This section follows a search among 14 crystals of space group I-42d for a band gap of 2.5 eV, within 0.1 eV, in which the candidates are calculated one at a time with SCAN+rVV10 in VASP 6.6.1.

Previous calculations have already established the formation energy of the candidates, and these values are listed here.

```
candidate  formation energy (eV/atom)
SiTe2                          -0.026
SiSnP2                          0.066
Cd2TeSe                        -0.547
Hg2TeSe                        -0.157
SiPbP2                         -0.023
SiO2                           -3.096
Mg2TeSe                        -1.188
CdPbAs2                         0.010
Al2CO                          -1.489
CdSiP2                         -0.264
CdSnAs2                        -0.119
SiS2                           -0.810
CdSiAs2                        -0.149
Be2TeSe                        -0.660
```

Earlier results for crystals of space group I-42d show that those with a higher formation energy mostly have a smaller band gap. This guides the choice among the candidates.

1. A first calculation, for SiSnP2, gives 0.0 eV.
2. The value is below the target, and the next candidate is therefore Mg2TeSe, whose formation energy of -1.188 eV/atom is lower. Its result is 3.0 eV.
3. The last two results, read as a straight line, place the target at a formation energy of about -0.979 eV/atom. This points to SiS2, the nearest of the remaining candidates at -0.810 eV/atom, which gives 3.3 eV.
4. The result for SiS2 departs from the target, against the rule of thumb, which makes clear that the formation energy is not all that counts. The search proceeds nonetheless. Being too high, this points towards a higher formation energy. The candidate Cd2TeSe, with a formation energy of -0.547 eV/atom, gives 0.9 eV.
5. Taking the last two results as lying on a straight line, one expects the target near a formation energy of -0.722 eV/atom. We therefore calculate Be2TeSe, whose formation energy of -0.660 eV/atom is the closest left, and obtain 2.5 eV.

With this value inside the tolerance, the crystal in question has been found.